Which of 13 crystals of space group Fm-3m has an entropy at 298 K of 22.4 J/(K·mol of atoms), within 0.9 J/(K·mol of atoms)? The entropy at 298 K is calculated with PBEsol in Quantum ESPRESSO, one candidate at a time.

From earlier calculations we already know the volume per atom of every candidate. These values are collected in the following table.

```
candidate	volume per atom (Å³)
BaSr3	52.92
Cu6AuPd	12.45
K2MgZnF6	12.96
Ta3Au	17.31
Cs2NaInF6	17.44
RbKMg2F6	13.05
Li3Sb	17.04
Nb3Mo	16.79
Ba2NbAlO6	12.58
Nb3W	16.88
KW3	17.22
Ba2MgWO6	13.15
Sr2RuH6	11.81
```

Earlier calculations on crystals of space group Fm-3m show that the entropy at 298 K mostly increases with the volume per atom. This rule, which we apply only to crystals of space group Fm-3m, guides the choice.

Our first choice is Cs2NaInF6, which gives 34.1 J/(K·mol of atoms). This is too high, so we turn to a crystal with a smaller volume per atom: Sr2RuH6, with 11.81 Å³. It gives 14.5 J/(K·mol of atoms). Drawing a straight line through the last two points, we expect the target near a volume per atom of 14.08 Å³. The closest remaining candidate is Ba2MgWO6, at 13.15 Å³, which yields 22.3 J/(K·mol of atoms). This crystal meets the requirement, and we stop here after three runs.